At which biaxial strain in the (10-10) plane does the density of NaZr2BiO6 (R3) come to 6.150 g/cm³, within 0.020 g/cm³? We answer this with PBEsol calculations in GPAW. The settings we can compute are limited to -2, -1, 0, +1 and +2 %.

The first run, at 0 %, gives 6.305 g/cm³.

The value so far is too high. Since stretching a crystal usually lowers its density, the next setting to try is +2 %, which gave 6.143 g/cm³.

That is within the tolerance, so the search stops here.

If we interpolate between the runs, the value of exactly 6.150 g/cm³ lies at about +1.91 %.